Using GPAW with PBEsol, runs at several settings were made to find the pressure at which the maximum zone-centre phonon frequency without LO shift of TiGeO4 (F-43m) is 1033.73 cm⁻¹, within 4.00 cm⁻¹. Only the settings 0, 1.5, 3, 4.5 and 6 GPa were available for the runs.

The first run, at 4.5 GPa, gives 1100.96 cm⁻¹. This is too high, and one run alone does not show which way to go, so a second run was made at 3 GPa, which gives 1079.60 cm⁻¹.

According to a straight line through the last two points, the target lies at about -0.2 GPa. The nearest setting that can be used is 0 GPa, which gives 1033.79 cm⁻¹. Since this result lies within the tolerance, the search was complete after three runs.